We want the strain along [001] under uniaxial stress at which the phonon-limited electron mobility at 300 K of Mg2Si (antifluorite) comes to 576 cm²/(V s), give or take 6 cm²/(V s). Calculations with PBEsol in Quantum ESPRESSO should tell us. The mobility also draws on other calculations: HSE06 bands from VASP, and GGA electron–phonon couplings from Quantum ESPRESSO. The choice is restricted to the settings we can actually run, which are -1.5, 0, +1.5 and +3 %.

At 0 %, the first result is 515 cm²/(V s). This falls short of the target, but from one run the direction is unclear. A run at +1.5 % gives 499 cm²/(V s). The last step went the wrong way, so the next run is on the other side, at -1.5 %. It gives 572 cm²/(V s). Good enough: it is inside the tolerance band around 576 cm²/(V s), so no further runs are needed.